# Selecting a crystal from crystals that contain iridium by its maximum zone-centre phonon frequency without LO shift

Which of 8 crystals that contain iridium has a maximum zone-centre phonon frequency without LO shift of 426.40 cm⁻¹, within 9.00 cm⁻¹? We calculate the maximum zone-centre phonon frequency without LO shift one candidate at a time with PBEsol in VASP.

The mean atomic mass is already known for every candidate and is listed in the table below.

| candidate | structure | mean atomic mass (u) |
|---|---|---|
| Nb3Ir | Pm-3n | 117.7 |
| Al3Co2Ir | P4/mmm | 65.2 |
| AlNiCuIr | Pmmm | 85.4 |
| CuAgRhIr | P3m1 | 116.6 |
| LuIr | CsCl type | 183.6 |
| IrTe2 | Pnnm | 149.1 |
| AlRh2Ir | P4/mmm | 106.3 |
| Al4CoIr | P4/mmm | 59.8 |

Previous results for crystals that contain iridium suggest that their maximum zone-centre phonon frequency without LO shift mostly falls as the mean atomic mass rises, being lower where the mean atomic mass is higher. This relation guided which candidates were tried. The search starts with IrTe2, for which the maximum zone-centre phonon frequency without LO shift is 196.02 cm⁻¹. This is too low, so a crystal with a lower mean atomic mass comes next: Al4CoIr, whose mean atomic mass is 59.8 u. It gives 418.99 cm⁻¹. This is the crystal that was sought, and the search ends here.